Here, PW91 calculations in VASP locate the strain along [001] under uniaxial stress that gives GaInN2 (P-4m2) a minimum direct gap of 0.160 eV to within 0.005 eV. Runs are possible at -2.4, -1.2, 0 and +1.2 % only.

At -1.2 %, the first calculation gives 0.229 eV.

The value is too high, and a single run gives no direction, so the next run uses +1.2 %. It yields 0.159 eV.

With this result inside the tolerance, the search concludes after two runs.

The runs, interpolated, reach exactly 0.160 eV at about +1.17 %.